# Identifying a crystal with the required volume per atom among crystals of space group R3m

Calculations with PET-OMAD-S in UPET are carried out on 10 crystals of space group R3m, one at a time, to find one with a volume per atom of 29.0 Å³, within 0.7 Å³.

The mean atomic mass is already known for each candidate and is listed in the following table.

```json
[
  {"candidate": "HgCdSe2", "mean atomic mass (u)": 118},
  {"candidate": "Cu3AgPt", "mean atomic mass (u)": 99},
  {"candidate": "NbWCN", "mean atomic mass (u)": 76},
  {"candidate": "Al2B2Sb3As", "mean atomic mass (u)": 64},
  {"candidate": "AlGa3InN5", "mean atomic mass (u)": 42},
  {"candidate": "Si6SnC", "mean atomic mass (u)": 37},
  {"candidate": "CdSnAsP", "mean atomic mass (u)": 84},
  {"candidate": "Zn5Te4Se", "mean atomic mass (u)": 92},
  {"candidate": "GaInB2N4", "mean atomic mass (u)": 33},
  {"candidate": "Sc4ZnAs4S", "mean atomic mass (u)": 58}
]
```

The selection of candidates is guided by earlier results for crystals of space group R3m, in which a higher mean atomic mass mostly goes with a larger volume per atom. The search begins with Cu3AgPt. Its volume per atom is calculated to be 13.3 Å³. Being below the target, this result points to a crystal with a higher mean atomic mass. HgCdSe2, whose mean atomic mass is 118 u, gives 28.5 Å³. This crystal is therefore the one sought, and the search ends after two runs.